Among 10 crystals of space group I-42m that contain arsenic, one with a volume per atom of 31.39 Å³ within 0.70 Å³ is sought. PBE calculations in VASP, one candidate at a time. Candidates and their known mean atomic mass:

| candidate | mean atomic mass (u) |
|---|---|
| B4As3N | 35 |
| In3BAs4 | 82 |
| B4AsN3 | 20 |
| In4SbAs3 | 101 |
| GaIn3As4 | 89 |
| AlB3As4 | 45 |
| GaAl3As4 | 56 |
| Ga3BAs4 | 65 |
| Ga4As3P | 67 |
| Ga4As3N | 65 |

Among crystals of space group I-42m that contain arsenic, those with a higher mean atomic mass have mostly had a larger volume per atom in earlier results, which guides the search.

Starting with Ga4As3P: volume per atom 22.96 Å³. Since the target is undershot, the next candidate is In4SbAs3, whose mean atomic mass is higher at 101 u, and it returns 31.26 Å³. Close enough to 31.39 Å³, so this is the crystal sought.